This section searches 13 crystals of space group R-3m for one with a maximum zone-centre phonon frequency without LO shift of 92.5 cm⁻¹ to within 20.0 cm⁻¹, calculating the maximum zone-centre phonon frequency without LO shift of each candidate in turn with SevenNet-0 in SevenNet.

For all candidates the mean atomic mass is available in advance, as listed below.

```
candidate  mean atomic mass (u)
Ca2Hg3Sn                  133.4
CuMo3                      87.8
YSc4N5                     33.9
InAg3O2                    78.4
ZnBeS2                     34.6
YCuO2                      46.1
Na2Hf3Cl8                  66.5
NaN3                       16.3
LaY4P5                     64.9
NaInF4                     35.6
Hf5CN4                     96.0
Eu2SeO                     99.7
Al2Fe5                     47.6
```

Trend for crystals of space group R-3m from earlier results: higher mean atomic mass, mostly lower maximum zone-centre phonon frequency without LO shift. The search follows this trend.

First, CuMo3 is calculated, giving 258.3 cm⁻¹. Above target, so the next choice is Eu2SeO, with a higher mean atomic mass of 99.7 u. It yields 221.4 cm⁻¹. The result is too high. Ca2Hg3Sn, with a higher mean atomic mass of 133.4 u, follows and gives 105.8 cm⁻¹. With a deviation from 92.5 cm⁻¹ inside the tolerance, this crystal is the one sought.